To locate the strain along [1-100] under uniaxial stress at which HfTeSe (P3m1) attains a uniaxial stress of −2.445 GPa within 0.200 GPa, we performed PBE+D3(BJ) calculations in VASP at several settings. Runs are available at -3, -1.5, +1.5 and +3 % and at no other setting.

We begin at −1.5 %, where the calculation yields −1.187 GPa.

As the current result is too high and more stretching needs more tensile stress, the search continues on the side this indicates, with −3 %. That run gives −2.395 GPa.

This lies within the tolerance around the target of −2.445 GPa, so the search ends here after two runs.